Among 14 crystals of space group I-4m2, a crystal with a band gap of 1.8 eV ± 0.2 eV is sought. Candidates are calculated one by one with LDA in ABINIT 10.8.3. Lattice parameters and atomic positions come from an earlier relaxation with PBEsol.

The mean atomic mass of each candidate is already known:

```
candidate   mean atomic mass (u)
GaIn2AsP2                  72.71
Al2GaP3                    36.10
Ga2BSbAs2                  70.31
AlGa2SbAs2                 73.01
AlIn2P3                    58.26
Ga2InB2N5                  34.59
Al2Ga2InP5                 46.31
GaSb2AsP2                  75.02
AlGa2P3                    43.23
Al2GaSb3                   81.49
ZrHfO4                     55.62
AlSb2P3                    60.57
Hf2SiGeO8                  48.81
Al2GaN3                    27.62
```

The selection uses a trend seen in earlier results for crystals of space group I-4m2: a higher mean atomic mass mostly comes with a smaller band gap. Starting with Al2Ga2InP5 gives 1.2 eV. Since the result falls short of the target, the search turns to AlGa2P3, whose mean atomic mass is lower, at 43.23 u. Its result is 1.5 eV. This is too low, so a crystal with a lower mean atomic mass is next: Al2GaP3, with a mean atomic mass of 36.10 u. It gives 1.5 eV. The result is too low. Ga2InB2N5, with a lower mean atomic mass of 34.59 u, follows and gives 1.7 eV. This meets the target within the tolerance, and the search among the crystals ends here.